This search looks for the strain along [0001] under uniaxial stress at which La2LuY3O9 (P3m1) reaches a band gap of 3.981 eV, within 0.008 eV. I ran the calculations with AM05 in VASP. I took the structures from an earlier relaxation at the r2SCAN level. I can only run calculations at the following settings: -3.6, -2.4, -1.2 and 0 %.

Starting point: -3.6 %, result 3.956 eV.

I started at the end of the available range and got a value that was too low. That leaves only the settings on one side, and I continued with -1.2 %, which gave 4.037 eV.

The linear estimate from the two latest runs is -2.9 %. Taking the nearest setting, -2.4 %, I obtained 3.997 eV.

I found no setting that gives 3.981 eV within the tolerance. The settings -3.6 % and -2.4 % are adjacent, and their results lie on either side of the target without reaching it. Of the two, -2.4 % comes closest with 3.997 eV. Interpolating linearly, the target would be reached at about -2.9 %.